This search looks for the share of Na replaced by K that gives NaCl (rock salt) a lattice parameter a of 5.57 Å, within 0.03 Å. All runs use PBEsol in VASP. The choice is limited to 0, 25, 50, 75 and 100 %. Runs at other settings are not possible.

The first run is at 50 %. It gives 5.98 Å. This is too high. One run does not show which way to go, so a second run is made at 75 %. It gives 6.12 Å. That step went the wrong way. Turning back to 0 % gives 5.59 Å. This is close enough. The search is complete after three runs.

Below is the full list of runs, kept in the order they were made.

| share replaced (%) | a (Å) |
|---|---|
| 50 | 5.98 |
| 75 | 6.12 |
| 0 | 5.59 |